Sought is the one among 11 crystals that contain tin whose maximum zone-centre phonon frequency without LO shift equals 140.7 cm⁻¹ within 30.0 cm⁻¹. Each candidate is calculated in turn with CHGNet 0.3.0 using the chgnet package.

For each candidate, earlier calculations provide the mean nearest-neighbour distance:

\begin{tabular}{lrr}
\hline
candidate & structure & mean nearest-neighbour distance (Å) \\
\hline
SnO2 & rutile & 2.09 \\
MnSn2 & I4/mcm & 2.79 \\
Si7Sn & I-42m & 2.41 \\
MnNi2Sn & Heusler & 2.61 \\
SnPbTe2 & Pmm2 & 3.13 \\
SnO2 & P6\_222 & 1.96 \\
SnO2 & P4\_2/mnm & 2.09 \\
Sn4Se3S & Pm-3m & 3.01 \\
La2NiSnO6 & P2\_1/c & 2.16 \\
MgCdSn4O6 & P3m1 & 2.18 \\
KRuSn2O6 & P4/mmm & 2.17 \\
\hline
\end{tabular}

In earlier results for crystals that contain tin, those with a larger mean nearest-neighbour distance were mostly the ones with a lower maximum zone-centre phonon frequency without LO shift. This is used to pick the next candidate. The first candidate is SnO2 (rutile), with a maximum zone-centre phonon frequency without LO shift of 661.2 cm⁻¹. This is too high, so a crystal with a larger mean nearest-neighbour distance comes next: MnSn2, whose mean nearest-neighbour distance is 2.79 Å. It gives 161.2 cm⁻¹. Since the result falls within the tolerance of the target, this crystal is the answer and the search ends.